The question is at which pressure the volume per atom of Mg2Si (antifluorite) reaches 20.461 Å³, within 0.050 Å³. Calculations with r2SCAN in VASP answer it. Runs can be carried out at 0, 1, 2 and 3 GPa and at no other settings.

The first setting tried is 0 GPa. The calculation gives 21.114 Å³. At this point the value is too high. The relevant fact is that pressure lowers the volume per atom. This points to 2 GPa as the next setting. The run gives 20.454 Å³. This value is close enough to 20.461 Å³. The search ends after two runs. By interpolation, the setting for exactly 20.461 Å³ is about 1.98 GPa.